Finding a target band gap among crystals that contain tantalum

Among 10 crystals that contain tantalum, we look for a band gap of 3.201 eV. A deviation of up to 0.200 eV is accepted. Candidates are calculated one by one with HSE06, using VASP 6.6.1. Geometry: relaxed with PBE before the calculations shown here. The mean atomic mass is already known for each candidate. The table lists it.

```
candidate         mean atomic mass (u)
TaNb3O8 (Cmmm)                      49
TaInO4 (Cmmm)                       60
LaTaPb2O6 (C2/m)                    83
TaV2BiO10 (Pm)                      47
ZrHfTaN3 (P-3m1)                    82
La2ScTaO7 (Cmmm)                    56
Li2TaNbO6 (Amm2)                    38
ScZr2TaO8 (I-4)                     45
TaSbO5 (Cmcm)                       55
TaNbP2 (P1)                         84
```

Earlier results for crystals that contain tantalum show that a higher mean atomic mass mostly goes with a smaller band gap. This guides the choice.

The search begins with La2ScTaO7, which gives 4.280 eV. The result is above the target. Next: a crystal with a higher mean atomic mass, namely ZrHfTaN3 (82 u). Result: 0.000 eV. A straight line through the last two results puts the target at a mean atomic mass of about 63 u. Of the remaining candidates, TaInO4 comes nearest (60 u). It gives 3.987 eV. The search ends here without a match. The results so far and the search rule place the wanted mean atomic mass between 60 u and 82 u. No untried candidate falls in that range. The closest result is that of TaInO4, at 3.987 eV.